At which pressure does the maximum zone-centre phonon frequency without LO shift of PbClF (P4/nmm) reach 298 cm⁻¹, within 1 cm⁻¹? Calculations with PBEsol in VASP 6.6.1 answer this. Runs are available only at 0, 2, 4 and 6 GPa.

The first run, at 4 GPa, gives 307 cm⁻¹. Since the value is too high and its trend unknown, the next run goes to 6 GPa and gives 316 cm⁻¹. A straight line through the last two runs reaches the target at about 2.0 GPa. The nearest available setting, 2 GPa, gives 298 cm⁻¹. This lies within the tolerance of the target, so the search ends.

Below, each run appears in the order in which it was made.

| pressure (GPa) | max. phonon at Γ, no LO shift (cm⁻¹) |
|---|---|
| 4 | 307 |
| 6 | 316 |
| 2 | 298 |